Which of the single layers reaches the wanted minimum direct gap

This search goes through 14 single layers until one reaches a minimum direct gap of 1.19 eV within 0.10 eV. Calculations use HSE06+D3 in VASP, one candidate at a time.

The mean nearest-neighbour distance of each candidate is known from earlier calculations:

```
candidate  mean nearest-neighbour distance (Å)
Mo2SeS3                                   2.40
MgCl2                                     2.50
WMoS4                                     2.39
As2Te2S                                   2.73
InSiTe3                                   2.56
AlIn2Se3                                  2.49
BiSe2                                     2.56
NbBr2O                                    2.21
SbSe2                                     2.49
CaCl2O4                                   1.68
SiSbTe3                                   2.58
Sb2Te2Se                                  2.90
ZrHf4S10                                  2.54
Ga2Se5                                    2.42
```

For single layers, earlier results link a larger mean nearest-neighbour distance to a smaller minimum direct gap in most cases. This trend guides which candidate is tried next.

For SbSe2, the first candidate, the calculated minimum direct gap is 2.31 eV. The result is above the target. We move to a larger mean nearest-neighbour distance and try As2Te2S (2.73 Å), which gives 1.47 eV. From a linear estimate, the target lies at a mean nearest-neighbour distance of about 2.81 Å. Among the candidates left, Sb2Te2Se is closest with 2.90 Å, giving 1.18 eV. The search therefore ends here, with this crystal as the one sought.